This brief searches 12 single layers for one whose electron affinity is 5.05 eV, to within 0.10 eV. Each candidate is calculated in turn with rVV10, using the unnamed plane-wave code.

For each candidate, the band gap is already available from earlier calculations.

```
candidate	band gap (eV)
NbBr2O	0.8
HfTiGe2Te8	0.5
Sn3TeSe8	0.4
CoCl2	0.5
SnSb2Te4	0.6
GeSnF4	3.9
ZrSnS4	0.3
ThTe2I2	1.4
Al2Si4O11	4.2
CrClO	0.8
Mo5Te2Se8	1.3
MgI2	3.5
```

Earlier results indicate that, for single layers, the electron affinity is mostly smaller where the band gap is larger. The choice of candidates follows this pattern. First in line is MgI2, with a calculated value of 3.00 eV. Since the value is too low, we turn to Mo5Te2Se8, with a smaller band gap of 1.3 eV. The result is 4.00 eV. To bring the value up, the search moves to a smaller band gap. With 0.3 eV, ZrSnS4 is chosen, and it gives 6.47 eV. Too high. A larger band gap should help, so NbBr2O (0.8 eV) comes next and yields 5.00 eV. With this result, the search has found its crystal after four runs.